Using LDA in SIESTA 5.4.2, we calculate the ionisation energy of 11 films that contain tellurium one after the other until one reaches 5.662 eV within 0.040 eV. Before these calculations, we relax the crystal structures with PBEsol.

The starting point is the band gap of each candidate, which earlier calculations supply as follows.

<table>
<tr><th>candidate</th><th>crystal structure</th><th>film</th><th>band gap (eV)</th></tr>
<tr><td>Cd2TeSe(11-20)</td><td>P3m1</td><td>8.9 Å</td><td>1.60</td></tr>
<tr><td>ZnTe(10-10)</td><td>P6_3mc</td><td>7.4 Å</td><td>1.53</td></tr>
<tr><td>Zn2TeS(11-20)</td><td>R3m</td><td>6.1 Å</td><td>1.84</td></tr>
<tr><td>TeSe5(100)</td><td>C2</td><td>21.1 Å</td><td>0.44</td></tr>
<tr><td>Zn4TeSe2S(11-20)</td><td>P3m1</td><td>6.0 Å</td><td>2.38</td></tr>
<tr><td>AlInTeC(11-20)</td><td>R3m</td><td>3.9 Å</td><td>1.34</td></tr>
<tr><td>YAgTe2(100)</td><td>P-42_1m</td><td>3.5 Å</td><td>0.71</td></tr>
<tr><td>YCuTe2(11-20)</td><td>P3m1</td><td>8.6 Å</td><td>1.10</td></tr>
<tr><td>Ge2TeS(010)</td><td>Cm</td><td>9.9 Å</td><td>0.57</td></tr>
<tr><td>PtTeS(11-20)</td><td>P3m1</td><td>3.8 Å</td><td>0.72</td></tr>
<tr><td>GeSnTeSe(11-20)</td><td>R3m</td><td>8.4 Å</td><td>0.63</td></tr>
</table>

Earlier results for films that contain tellurium show that those with a larger band gap mostly have a higher ionisation energy. This guides the choice of candidates.

The search starts with Ge2TeS(010). Its ionisation energy is 4.861 eV.

We are below the target and move to Cd2TeSe(11-20), whose band gap of 1.60 eV is larger. This gives 5.697 eV.

Cd2TeSe(11-20) reaches 5.662 eV within the tolerance, at 5.697 eV. This ends the search.